The aim is to find the biaxial strain in the (100) plane at which TaPb2BiO6 (C2/m) has a volume per atom of 14.52 Å³, to within 0.03 Å³. I use PBEsol in VASP 6.6.1. The settings I can compute are limited to -3, -2, -1 and 0 %.

Run one, at 0 %: 14.87 Å³. Result so far: too high. It is known that stretching a crystal usually gives it more volume, which points to -2 %. That run gives 14.51 Å³. This meets the target within the tolerance, which ends the search after two runs. Between the runs, an interpolation puts the exact value of 14.52 Å³ at about -1.94 %.